## Picking out one of the crystals of four elements by its maximum zone-centre phonon frequency without LO shift

Out of 15 crystals of four elements, which one has a maximum zone-centre phonon frequency without LO shift of 971.7 cm⁻¹ within 40.0 cm⁻¹? Candidates are calculated one at a time with SevenNet-0 in SevenNet 0.13.0 to answer this. For all candidates the mean atomic mass is known in advance, as shown in the following table.

| candidate | mean atomic mass (u) |
|---|---|
| Ba2CoReO6 (Fm-3m) | 62 |
| ScTaPb2O6 (Pmm2) | 74 |
| Ca2AsH3O6 (P-62m) | 21 |
| ZrNbSn2O6 (P4/mmm) | 52 |
| TiW2CN2 (P-6m2) | 76 |
| Cs2CaV4O12 (P4/mmm) | 37 |
| MgZn2Sn3O6 (P3m1) | 51 |
| ZnCu2SiO4 (P-3m1) | 36 |
| YSc2In2N5 (Cm) | 48 |
| TiAl8CoCu2 (P422) | 37 |
| Zr4CrC2N3 (I4/mmm) | 48 |
| In2CuAg4Au (Pmm2) | 115 |
| Y3Ga2Ir2Sb2 (C2/m) | 115 |
| CaAl2SnO6 (R32) | 31 |
| AlB3Sb2N2 (P3m1) | 41 |

Among crystals of four elements, earlier results indicate that a higher mean atomic mass usually goes with a lower maximum zone-centre phonon frequency without LO shift. That trend is used to guide the search.

First up is Y3Ga2Ir2Sb2, with a result of 206.5 cm⁻¹.

That is too low, so the next candidate should have a mean atomic mass that is lower: ScTaPb2O6, with 74 u. It gives 718.1 cm⁻¹.

A straight line through the last two results puts the target at a mean atomic mass of about 54 u. Of the remaining candidates, ZrNbSn2O6 comes closest at 52 u, and it gives 634.0 cm⁻¹.

For ZrNbSn2O6 the value went the wrong way despite the rule of thumb, which shows that the mean atomic mass alone does not decide the outcome. Even so, the search goes on. Being too low, this calls for a candidate with a mean atomic mass that is lower. Cs2CaV4O12, at 37 u, gives 972.0 cm⁻¹.

This crystal fits the requirement, so no further candidates need to be checked.